**The product of resistivity and mean free path of Nb (bcc) as a function of pressure**

The study seeks the pressure at which Nb (bcc) has a product of resistivity and mean free path of 3.59 ×10⁻¹⁶ Ω m², within 0.01 ×10⁻¹⁶ Ω m². We run LDA in VASP 6.6.1 to find it. Runs are available at 0, 5, 10, 15 and 20 GPa and at no other setting.

We start at 0 GPa and obtain 3.81 ×10⁻¹⁶ Ω m². The opening run at the edge of the range returns a value above the target. That leaves settings on one side only, and 10 GPa comes next, with a result of 3.65 ×10⁻¹⁶ Ω m². Drawing a straight line through the last two results places the target near 13.8 GPa. We take 15 GPa, the nearest setting we can use, and obtain 3.59 ×10⁻¹⁶ Ω m². The result lies within the tolerance, which ends the search after three runs.